Which of 11 crystals of four elements has an effective electron mass of 0.149 mₑ, within 0.020 mₑ? We calculate the effective electron mass one candidate at a time with WC in SIESTA 5.4.2. We take the structures from an earlier relaxation with PBEsol.

The following table gives the band gap of the candidates, taken from earlier calculations.

```
candidate   structure  band gap (eV)
AlGaCu2O4       P-3m1          1.389
LaYIn2O6         P3m1          1.448
Cs4PdPtC4       P-3m1          1.470
Ba3ZrSn2O9     P4/mmm          1.344
LaYGa2O6         P3m1          1.219
Na4TiSnO6          C2          2.974
MgZn2CdO4        P3m1          0.514
Ba3ZrHf2O9     P4/mmm          3.221
Ba2SrTi3O9       Amm2          1.995
La2YAlO6       P4/mmm          1.736
LaYAl2O6         P3m1          2.703
```

For crystals of four elements, earlier results link a larger band gap to a larger effective electron mass in most cases, and we pick candidates accordingly.

Our first calculation, for Cs4PdPtC4, yields 0.391 mₑ. This is too high, so we move to a crystal with a smaller band gap: MgZn2CdO4, with 0.514 eV. It gives 0.147 mₑ. This crystal matches the target of 0.149 mₑ, and the search ends.